Dependence of the minimum direct gap of SnSe (single layer) on biaxial strain in its plane

At what biaxial strain in its plane does the minimum direct gap of SnSe (single layer) come to 0.804 eV, within 0.030 eV? Calculations with WC in GPAW answer this. Values exist only at 0, +1.5, +3 and +6 %, with no intermediate settings.

Initially, at +3 %, the value is 0.928 eV.

To learn which way lowers the value, which is too high, a second run at 0 % follows, with 0.663 eV.

A straight line through the last two runs reaches the target at about +1.6 %, and the nearest available setting, +1.5 %, gives 0.794 eV.

This is within the tolerance of the target, and the search ends.